**Which strain along [11-20] under uniaxial stress brings the density of states near the Fermi level of Ti2Ge2Te5 (P-3m1) to a set value**

For Ti2Ge2Te5 (P-3m1), the density of states near the Fermi level is to be brought to 0.767 states/eV per atom, within 0.004 states/eV per atom, by choosing the strain along [11-20] under uniaxial stress. Calculations with rev-vdW-DF2 in Quantum ESPRESSO 7.5 at different settings settle the question. Calculations are available only at 0, +1, +2 and +3 %, so the answer has to be chosen from among these settings.

A first calculation at 0 % yields 0.717 states/eV per atom. We started at one end of the available settings, and the value there is too low. Only the settings on the opposite side can help, so the next run uses +1 % and yields 0.741 states/eV per atom. The linear estimate from the last two runs is about +2.1 %, so the next run is at the nearest available setting, +2 %. It gives 0.769 states/eV per atom. That is close enough to the target, and the search is complete after three runs.